**A screen of crystals that contain arsenic for a chosen density**

Goal: a density of 5.180 g/cm³, within 0.050 g/cm³. Candidates: 10 crystals that contain arsenic. Method: PBE+D3(BJ) in CP2K, one candidate per run. For every candidate, we already know the mean atomic mass:

| candidate | structure | mean atomic mass (u) |
|---|---|---|
| Ga2InAs3 | P6_3mc | 79.84 |
| Ga3Sb2As | Imm2 | 87.94 |
| InBSbAs | R3m | 80.58 |
| ZnInAs | half-Heusler | 85.04 |
| In5AsP3N | Cc | 75.60 |
| GaAs | zinc blende | 72.32 |
| Ga2In2Sb3As | Amm2 | 101.16 |
| Ga3InAs4 | P-43m | 77.96 |
| LiAsO2 | R-3m | 28.46 |
| Al4Sb3As | Amm2 | 68.52 |

Earlier results for crystals that contain arsenic show that a higher mean atomic mass mostly goes with a higher density. This guides the choice. First candidate: Ga3Sb2As. Result: 5.402 g/cm³. This is too high. So the next crystal should have a lower mean atomic mass. We take InBSbAs, with mean atomic mass 80.58 u. It gives 5.751 g/cm³. For InBSbAs, the value moved the wrong way. The mean atomic mass alone does not decide the result. We continue. Since the result is too high, we choose a crystal with a lower mean atomic mass. This is Al4Sb3As, at 68.52 u. Its result is 4.119 g/cm³. From a straight line through the two most recent points, a mean atomic mass of about 76.36 u is expected to meet the target. Among those left, In5AsP3N (75.60 u) is nearest, and its result is 5.221 g/cm³. So this is the crystal we were looking for.